The task is to find the pressure at which Ta3NbO10 (Amm2) has a minimum direct gap of 5.52 eV, to within 0.02 eV. The minimum direct gap is calculated with PBE0@PBE in GPAW. The structures used here come from an earlier relaxation with PBEsol. Keep in mind that the crystal can be computed at 0, 1.5, 3 and 4.5 GPa only.

We start at 0 GPa. The result is 5.36 eV. Next comes 1.5 GPa, which gives 5.52 eV. It is chosen because the first run, made at the extreme setting, gave a value that was too low, so only settings on the opposite side are left to try. That result is close enough to 5.52 eV, and the search stops after two runs.